## Locating a desired minimum direct gap among crystals that contain selenium

Which of 9 crystals that contain selenium comes to a minimum direct gap of 4.2 eV, within 0.1 eV? Calculations with rSCAN in VASP, made one candidate at a time, answer this. All structures had first been relaxed using PBEsol.

The search draws on the known mean atomic mass of each candidate, given in this table.

| candidate | mean atomic mass (u) |
|---|---|
| HgPb2Te2Se (P3m1) | 158 |
| BiSbSe3 (Cc) | 114 |
| MgZn4Se2S3 (R3m) | 54 |
| Li2WSnSe6 (R3) | 79 |
| Mg3Zn2Se5 (Immm) | 60 |
| Cd4Pb2Se3S3 (P3m1) | 100 |
| Zn2SeS (R3m) | 60 |
| BaSeO3 (P2_1/m) | 53 |
| Cd7Se2S5 (I-4m2) | 79 |

Earlier results for crystals that contain selenium show that those with a higher mean atomic mass mostly have a smaller minimum direct gap, and I used this to guide the choice.

I began with Mg3Zn2Se5, which gave 1.0 eV.

This is too low, so I turned to a crystal with a lower mean atomic mass: BaSeO3, whose mean atomic mass is 53 u. It gave 4.2 eV.

This crystal is the one that was sought, and the search ended after two runs.